**Search among cadmium-doped crystals that contain silicon for a wanted substitution energy**

Calculations with MACE-MPA-0 in MACE 0.3.16 were run one candidate at a time to find which of 13 cadmium-doped crystals that contain silicon had a substitution energy of 1.84 eV, within 0.30 eV. The table below gives the distance to the site's neighbours for each candidate, taken from calculations made earlier.

| candidate | crystal structure | defect | mean distance to neighbours (Å) |
|---|---|---|---|
| WSi2 | I4/mmm | Cd-doped, cell of 27 atoms | 2.69 |
| Si | diamond | Cd-doped, cell of 54 atoms | 2.52 |
| PtSi | Pnma | Cd-doped, cell of 32 atoms | 2.75 |
| Al2SiO5 | P-1 | Cd-doped, cell of 32 atoms | 2.20 |
| SrAuSi3 | I4mm | Cd-doped, +0.75% biaxial strain in the (001) plane, cell of 45 atoms | 2.65 |
| In2Si2O7 | Fd-3m | Cd-doped, cell of 44 atoms | 2.13 |
| SiO2 | P3_221 | Cd-doped, cell of 54 atoms | 2.10 |
| ZnSiAs2 | I-42d | Cd-doped, cell of 32 atoms | 2.63 |
| LuScSi2O7 | C2 | Cd-doped, cell of 44 atoms | 2.34 |
| Hf2ZnCuSi4 | P-4m2 | Cd-doped, cell of 32 atoms | 2.64 |
| ZnGa2SiAs4 | I-42m | Cd-doped, cell of 40 atoms | 2.63 |
| SiC | P6_3mc | Cd-doped, cell of 32 atoms | 2.14 |
| Al7Si | P4/mmm | Cd-doped, cell of 64 atoms | 2.90 |

We used a trend seen in earlier results for cadmium-doped crystals that contain silicon: a larger distance to the site's neighbours mostly went with a lower substitution energy. The first candidate was Cd-doped LuScSi2O7, whose substitution energy came out at 6.86 eV. Since the value was too high, the next candidate had a larger distance to the site's neighbours. This was Cd-doped Al7Si, with a distance to the site's neighbours of 2.90 Å, and it gave 0.18 eV. The last two results, joined by a straight line, suggested a distance to the site's neighbours of about 2.76 Å. The next run was therefore for Cd-doped PtSi, at 2.75 Å, and gave 0.88 eV. From the last two results, a linear estimate pointed to a distance to the site's neighbours of about 2.54 Å. Among the remaining candidates, Cd-doped Si was closest, with 2.52 Å, and its result was 1.53 eV. The search ended without a match. From the results so far and the rule that guided the search, the wanted crystal was expected to have a distance to the site's neighbours between 2.34 Å and 2.52 Å, but none of the untried candidates fell in that range. The closest result was that of Cd-doped Si, at 1.53 eV.